## Locating a wanted electron affinity among films that contain selenium

Which of 12 films that contain selenium has an electron affinity of 4.127 eV, within 0.040 eV? The electron affinity is calculated with PBE in GPAW, one candidate at a time. The table below collects the band gap of the candidates, as found in earlier calculations.

| candidate | crystal structure | film | band gap (eV) |
|---|---|---|---|
| Cd2SeS(11-20) | R-3m | 4.0 Å | 1.1 |
| Cd3Te2Se(11-20) | P3m1 | 6.9 Å | 1.4 |
| Cd3SeS2(11-20) | P3m1 | 4.3 Å | 2.0 |
| Sb4Te5Se(010) | C2/m | 8.5 Å | 0.8 |
| MgPbSeS(11-20) | R3m | 6.1 Å | 0.8 |
| ZnCd2SeS2(010) | Imm2 | 6.2 Å | 1.5 |
| CsRbLu2Se4(010) | C2/m | 8.4 Å | 2.1 |
| Na3PSe4(100) | P-42_1c | 11.0 Å | 1.5 |
| Pd2TeSe3(100) | P2_1 | 6.1 Å | 0.7 |
| ZnHg2Te2Se(100) | I-4m2 | 4.5 Å | 1.2 |
| Sn2SeS(100) | Pmn2_1 | 8.2 Å | 1.0 |
| Zn3Be3Se2S4(010) | Cm | 16.8 Å | 2.7 |

Since earlier results for films that contain selenium show that those with a larger band gap mostly have a smaller electron affinity, the band gap of each candidate offered a guide to where its electron affinity would lie.

The first result is that of Cd3SeS2(11-20): 3.917 eV.

The result is too low. Turning to a smaller band gap, the next candidate is ZnCd2SeS2(010) (1.5 eV), which gives 4.144 eV.

With this, the search has found the crystal it was looking for after two runs.